Which of 12 crystals that contain copper has a formation energy of -0.503 eV/atom, within 0.050 eV/atom? We calculate formation energy for one candidate at a time, at the PBE level with VASP 6.6.1. The table below lists the mean nearest-neighbour distance of each candidate, known from earlier calculations.

| candidate | structure | mean nearest-neighbour distance (Å) |
|---|---|---|
| CuBiTe2 | R3m | 2.747 |
| Co3Ni4Cu | P4mm | 2.471 |
| Zn4Cu4AsP3 | P-43m | 2.465 |
| Ni2CuTeO6 | R3 | 2.002 |
| CoCu | Cmme | 2.423 |
| NaCoCuS2 | P3m1 | 2.416 |
| ZrCu | R-3m | 2.836 |
| NiCuPt | half-Heusler | 2.443 |
| Li2CuGe | F-43m | 2.586 |
| Cu2GeSnO6 | R3 | 1.981 |
| MgCuO2 | Pmn2_1 | 1.966 |
| CoNiCu2 | Cmmm | 2.485 |

For crystals that contain copper, earlier results show that a larger mean nearest-neighbour distance mostly goes with a higher formation energy. This trend guides the choice of the next candidate.

The first candidate, Ni2CuTeO6, gives a formation energy of -0.779 eV/atom. Next is CoCu, whose mean nearest-neighbour distance of 2.423 Å is larger. Its result is 0.117 eV/atom. Since the value is too high, NaCoCuS2 is tried next, having a smaller mean nearest-neighbour distance of 2.416 Å. It yields -0.481 eV/atom. Since this agrees with the target of -0.503 eV/atom, the search ends with this crystal.